Pressure and the density of NbMoN2 (P-3m1)

At which pressure does the density of NbMoN2 (P-3m1) reach 9.091 g/cm³, within 0.020 g/cm³? Calculations with PBEsol in VASP answer this. The calculations can be done at 0, 5, 10 and 15 GPa only.

We start at 0 GPa. The result is 8.841 g/cm³. A value that is too low calls for a change of setting. Since pressure raises the density, the change went toward 5 GPa. This gave 8.964 g/cm³. Drawing a straight line through the last two results gives about 10.2 GPa. The run at 10 GPa, the nearest setting, yields 9.082 g/cm³. This is within the tolerance, and the search ends.

The table shows the full set of runs in their original order.

| pressure (GPa) | density (g/cm³) |
|---|---|
| 0 | 8.841 |
| 5 | 8.964 |
| 10 | 9.082 |